Question: which of 12 crystals of two elements has a Debye temperature of 299.2 K, within 7.0 K? The Debye temperature is calculated with PET-OMat-S in UPET 0.3.1, one candidate at a time.

Known beforehand: the mean atomic mass of every candidate.

| candidate | structure | mean atomic mass (u) |
|---|---|---|
| Fe4Ni | I4/m | 56.4 |
| CeO2 | fluorite | 57.4 |
| CaSi2 | P4_332 | 32.1 |
| AgW3 | Immm | 164.8 |
| Hg3As2 | Pn-3m | 150.3 |
| Co2Rh | C2/m | 73.6 |
| ScCo | CsCl type | 51.9 |
| Si5Sn | P3m1 | 43.2 |
| AlRu | CsCl type | 64.0 |
| Hf5S4 | I4/m | 113.4 |
| CoGe2 | fluorite | 68.1 |
| AlRh | P3m1 | 64.9 |

Earlier data on crystals of two elements help here. Those with a higher mean atomic mass tend to have a lower Debye temperature. So the mean atomic mass points to the next candidate. The search begins with ScCo, whose Debye temperature is 413.5 K. Since the result is too high, the next candidate has a higher mean atomic mass. This is Co2Rh, with 73.6 u. Its result: 426.8 K. For Co2Rh the value went the wrong way. The rule of thumb failed here. The mean atomic mass is not the only factor. The search continues. Since the result is too high, the next candidate has a higher mean atomic mass. This is Hf5S4, with 113.4 u. Its result: 293.8 K. This is the crystal that was sought.